The pressure is varied until the Young's modulus of Cu (fcc) equals 145.27 GPa to within 1.00 GPa. Each run is a calculation with PET-OMAD-S in UPET 0.3.1. Runs can be carried out at 0, 1.5, 3 and 6 GPa only.

An initial calculation at 0 GPa yields 139.19 GPa.

With the first run placed at the limit of the range and its value below the target, the choice of direction is fixed. The workflow proceeds to 1.5 GPa, for which the result is 144.88 GPa.

As this lies within the tolerance, the search terminates here.